### A search among crystals that contain sulfur for a chosen effective hole mass

r2SCAN calculations in VASP 6.6.1, done one candidate at a time, are used to find which of 10 crystals that contain sulfur has an effective hole mass within 0.030 mₑ of 0.878 mₑ. The minimum direct gap of each candidate is known from earlier calculations and is listed in the table below.

```
candidate          minimum direct gap (eV)
TaCu3Se2S2 (Cmm2)                     2.34
ZnCd5SeS5 (Cm)                        1.52
Ga2CS (P3m1)                          1.67
GeS2 (P4_12_12)                       2.63
Zn5Te4S (R3m)                         0.96
Cd6TeS5 (C2)                          1.29
NaAgH2S2 (Pm)                         2.09
Ga2CuAsS2 (I-4m2)                     0.40
HfSnS4 (I-4)                          2.07
Cd7Te5SeS (Cm)                        0.93
```

Among crystals that contain sulfur, a larger minimum direct gap has mostly gone with a larger effective hole mass in earlier results. This guides which candidate to try next.

We start with ZnCd5SeS5, which gives 0.418 mₑ. The result is too low. Going to a larger minimum direct gap leads us to TaCu3Se2S2 (minimum direct gap 2.34 eV), with a result of 0.696 mₑ. Since the result is below the target, the next candidate should have a larger minimum direct gap. We choose GeS2 (2.63 eV), which gives 0.859 mₑ. This crystal therefore meets the target of 0.878 mₑ, and the search is complete.